# Selection by maximum zone-centre phonon frequency without LO shift within crystals that contain tantalum

A search was undertaken among 11 crystals that contain tantalum for a maximum zone-centre phonon frequency without LO shift of 368.8 cm⁻¹, within 20.0 cm⁻¹. Candidates are treated individually, with PET-OMat-S in UPET 0.3.1.

Earlier calculations give the following values of the volume per atom for the candidates.

| candidate | structure | volume per atom (Å³) |
|---|---|---|
| TaGeC2 | R3m | 13.38 |
| YTaBe2Si2 | P-3m1 | 14.87 |
| TaAl | WC type | 17.23 |
| TaVSiC | R3m | 12.90 |
| TaCuBr2F | Pmmm | 23.17 |
| TiTaW2Si4 | Pmm2 | 15.27 |
| Ta2Ag | I4/mcm | 18.20 |
| TiTa2W2C5 | Imm2 | 10.74 |
| La2TaNbN4 | P-6m2 | 13.56 |
| TaW2 | I4/mmm | 16.78 |
| TaAlAgRu | I-4m2 | 15.99 |

Within crystals that contain tantalum, earlier results suggest that the maximum zone-centre phonon frequency without LO shift is mostly lower where the volume per atom is larger. The candidates are chosen with this in mind.

The search started from TaGeC2, for which the calculated maximum zone-centre phonon frequency without LO shift is 655.4 cm⁻¹.

The result lies above the target. Accordingly, Ta2Ag was selected, whose volume per atom of 18.20 Å³ is larger. Its calculation yielded 301.9 cm⁻¹.

A linear estimate from the last two results suggests a volume per atom of roughly 17.29 Å³. The closest remaining candidate is TaAl, with 17.23 Å³, whose calculation yielded 356.5 cm⁻¹.

This crystal is therefore the one sought, and the search is concluded after three runs.